This section searches 11 crystals of space group Amm2 for one with a minimum direct gap of 1.8 eV, to within 0.1 eV. Candidates are calculated one at a time with PBEsol in VASP. The formation energy of each candidate, known from earlier calculations, is listed in the table below.

```
candidate    formation energy (eV/atom)
Ca2HfSnO6                        -2.818
MgCd3O4                          -1.402
ScZr2TlO6                        -2.818
Mg3CdO4                          -2.239
KYHf2O6                          -3.331
Li2NbBiO6                        -1.746
Zr2AlTlO6                        -2.678
ZnCd3Te2Se2                      -0.455
KLaZr2O6                         -3.305
MgTiGeO5                         -2.545
Ga3InP4                          -0.328
```

Earlier results suggest a useful rule for crystals of space group Amm2: where the formation energy is higher, the minimum direct gap is mostly smaller. The search followed this rule in choosing candidates. As a starting point, MgTiGeO5 is calculated, giving a minimum direct gap of 2.9 eV. This is too high, so a crystal with a higher formation energy is tried next: MgCd3O4, whose formation energy is -1.402 eV/atom. It gives 0.3 eV. By a linear estimate from the last two runs, the target lies at a formation energy of about -2.061 eV/atom. The calculation for the nearest remaining candidate, Mg3CdO4 with -2.239 eV/atom, gives 1.7 eV. This crystal therefore meets the target of 1.8 eV, and no further candidates need to be examined.